Among 10 films with (010) faces that contain nitrogen, we search for one whose electron affinity is 4.09 eV within 0.08 eV. The candidates are calculated one by one with HSE06@PBE, using GPAW 26.7.0. All structures used here were first relaxed with PBE. The candidates and their band gap, as known from earlier calculations, are these:

```
candidate        crystal structure    film  band gap (eV)
ZnSiN2(010)                 Pna2_1  15.8 Å          3.935
Mg2ZnSi3N6(010)                 Cm   4.6 Å          2.349
MgSiN2(010)                 Pna2_1   9.7 Å          4.169
Ga2InN3(010)                    Cm  10.0 Å          1.703
GaAl3N4(010)                    Cm   7.9 Å          3.621
GaAlN2(010)                 Pmc2_1  11.0 Å          3.341
Ga3InN4(010)                    Cm   8.3 Å          2.102
Ga3AlN4(010)                    Cm   4.8 Å          2.552
YAl3N4(010)                     Cm   6.6 Å          3.112
SiGeN2O(010)                    Cc   8.5 Å          3.615
```

In films with (010) faces that contain nitrogen, as earlier results show, the electron affinity mostly decreases as the band gap becomes larger. This served as our guide in the search. We start with GaAl3N4(010), which gives 2.95 eV. The result is below the target. We therefore pick Mg2ZnSi3N6(010), whose band gap is smaller at 2.349 eV, and obtain 3.61 eV. The last result falls short, so we go to Ga2InN3(010), where the band gap is smaller (1.703 eV). The calculation gives 4.31 eV. The next candidate is chosen with a straight line through the last two results, which meets the target at a band gap of about 1.906 eV. This is closest to Ga3InN4(010) (2.102 eV), which gives 4.29 eV. It is worth recording how this search ended. The runs completed so far, read alongside the search rule, indicate that the crystal we are looking for should have a band gap between 2.102 eV and 2.349 eV. None of the remaining candidates lies in that window, so the search closes without a result. Of the crystals computed, Ga3InN4(010) came closest, with 4.29 eV.